## Search over pressure for a target lattice parameter c in GaIn3Se3S (P3m1)

We asked at which pressure the lattice parameter c of GaIn3Se3S (P3m1) reaches 16.0927 Å, to within 0.0400 Å, and answered this with r2SCAN+D3(BJ) calculations in the unnamed plane-wave code. Only the settings 0, 1, 2 and 4 GPa are accessible in these calculations.

The search begins at 4 GPa, with a result of 15.8270 Å. At this point the value is too low. It is known that pressure usually shortens the lattice parameters. Following this, we chose 1 GPa, which gives 16.3123 Å. Fitting a straight line to the last two points gives an estimate of about 2.4 GPa. The next run is at the nearest available setting, 2 GPa, and gives 16.1045 Å. This is within the tolerance of the target, and the search ends here.